The band gap on the k-point mesh of crystals that contain hafnium: a search for a set value

We look for a band gap on the k-point mesh of 1.00 eV, within 0.10 eV, among 9 crystals that contain hafnium. Each candidate is calculated separately. The method is PBE+U, the program VASP. A gap below 0.1 eV counts as zero. The mean atomic mass is already known for every candidate. The table lists it.

| candidate | structure | mean atomic mass (u) |
|---|---|---|
| HfCrO4 | P2_1/c | 49 |
| GdHf2Al2 | P4_2/mnm | 114 |
| HfMn2CrO6 | Pmm2 | 44 |
| HfMn4Pb5O15 | Cmm2 | 67 |
| KHfCoF7 | Cmcm | 41 |
| Gd8Hf2CuSb5 | I422 | 143 |
| SrHfNi2O6 | R-3c | 48 |
| Ba2HfCrO6 | I4/mmm | 60 |
| Hf2NiAgF11 | C2/m | 49 |

For crystals that contain hafnium, earlier results link mean atomic mass and band gap on the k-point mesh. Where the mean atomic mass is higher, the band gap on the k-point mesh is mostly smaller. This helps us pick candidates. We start with Ba2HfCrO6. The result is 0.46 eV. The value is below the target. Next comes SrHfNi2O6, whose mean atomic mass is lower at 48 u. The result is 0.00 eV. This goes against our guide. The result for SrHfNi2O6 is further from the target. Clearly the mean atomic mass does not decide everything. The search goes on. Since the value is too low, we choose KHfCoF7, with a lower mean atomic mass of 41 u. The calculation gives 3.29 eV. The straight line through the last two results reaches the target at a mean atomic mass of about 46 u, and HfMn2CrO6 (44 u) is closest among those left. It gives 1.00 eV. The result is close enough to 1.00 eV, and the search stops here.